Crystals that contain silver with a prescribed maximum zone-centre phonon frequency without LO shift

The question is which of 9 crystals that contain silver has a maximum zone-centre phonon frequency without LO shift of 171.70 cm⁻¹, within 6.00 cm⁻¹. The maximum zone-centre phonon frequency without LO shift is calculated with PBEsol in VASP, one candidate at a time. Earlier calculations give the mean nearest-neighbour distance of each candidate, as listed in the table below.

| candidate | structure | mean nearest-neighbour distance (Å) |
|---|---|---|
| BeAg2GeS4 | I-42m | 2.24 |
| TiAg3 | Cu3Au type | 2.89 |
| AlCoAg | I4mm | 2.49 |
| Ag2Au | CdI2 type | 2.85 |
| AgAu6 | C2/m | 2.86 |
| CuAgPdSb | P3m1 | 2.67 |
| AlCd2AgTe4 | I-42m | 2.69 |
| Cu2AgSn | Pmn2_1 | 2.70 |
| TaAg3Te2Se2 | Cmm2 | 2.57 |

Earlier results for crystals that contain silver show that those with a larger mean nearest-neighbour distance mostly have a lower maximum zone-centre phonon frequency without LO shift. The choice of candidate follows this rule. For Ag2Au, the first candidate, the maximum zone-centre phonon frequency without LO shift comes out as 165.23 cm⁻¹. This result is too low, so a crystal with a smaller mean nearest-neighbour distance is taken next: AlCd2AgTe4, with a mean nearest-neighbour distance of 2.69 Å. It gives 297.19 cm⁻¹. Too high. Moving to a larger mean nearest-neighbour distance, the next candidate is Cu2AgSn (2.70 Å), which gives 195.77 cm⁻¹. The search ends here. Its guiding rule and the values found so far require a mean nearest-neighbour distance between 2.70 Å and 2.85 Å, a range that none of the untried candidates occupies. The closest value, 165.23 cm⁻¹, was found for Ag2Au.